Matching a wanted lattice parameter a within a set of crystals with the rock-salt structure

Among 12 crystals with the rock-salt structure, one with a lattice parameter a of 5.7044 Å, within 0.0800 Å, is sought. Calculations with PET-OMAD-S in UPET 0.3.1 are run one candidate at a time.

For each candidate, the known mean atomic mass is shown in the table.

| candidate | mean atomic mass (u) |
|---|---|
| ZrN | 52.6 |
| TaP | 106.0 |
| AlIn | 70.9 |
| NaCl | 29.2 |
| ZrC | 51.6 |
| NiSe | 68.8 |
| AlSb | 74.4 |
| CsBr | 106.4 |
| ZnS | 48.7 |
| TiN | 30.9 |
| BaSe | 108.2 |
| KBr | 59.5 |

Among crystals with the rock-salt structure, a higher mean atomic mass mostly goes with a larger lattice parameter a. This follows from earlier results and guides the search.

The first candidate is ZrN. Its lattice parameter a comes out at 4.5504 Å.

Since the value is too low, we move to a higher mean atomic mass. The candidate is AlSb (74.4 u), which gives 5.6900 Å.

The value fits the target within the tolerance. The search ends after two runs.